### Change in volume per atom of In2NiCu2Ag3 (R3m) as a function of pressure

The question addressed here is at which pressure the change in volume per atom of In2NiCu2Ag3 (R3m) comes to −10.688 %, allowing a deviation of 0.400 %. Calculations with PET-OMAD-S, run in UPET 0.3.1, are used to answer it. The settings available for runs are 5, 10, 15 and 20 GPa, and each run uses exactly one of them.

A first calculation at 15 GPa returns −9.437 %. The result is too high, but one run cannot show which way the setting should change, so the next calculation is done at 10 GPa. It gives −6.903 %.

The result moved in the wrong direction, so the next calculation is placed on the opposite side, at 20 GPa. It gives −11.605 %. No setting met the tolerance. 15 GPa and 20 GPa are neighbouring settings whose results lie on either side of the target of −10.688 %, but neither comes close enough. The closer of the two is 20 GPa, with −11.605 %, and a straight line between the two results reaches the target at about 17.9 GPa.